Finding the biaxial strain in the (001) plane that gives EuPdPtAs2 (P4/nmm) the right density

The aim here is to find the biaxial strain in the (001) plane at which the density of EuPdPtAs2 (P4/nmm) reaches 10.09 g/cm³, within 0.02 g/cm³. Calculations with SevenNet-0 in SevenNet 0.13.0 provide the answer. Runs are available at -3, -1.5, 0, +1.5 and +3 % and at no other settings.

The first run, at 0 %, gives 10.00 g/cm³. So far the result is too low. Physics offers a guide here: stretching a crystal usually lowers its density. Following that hint, the next run uses −3 % and yields 10.20 g/cm³. A straight line through the last two runs reaches the target at about −1.4 %. The nearest available setting is −1.5 %, which gives 10.09 g/cm³. With that, the target of 10.09 g/cm³ is met within the tolerance, and three runs turned out to be enough.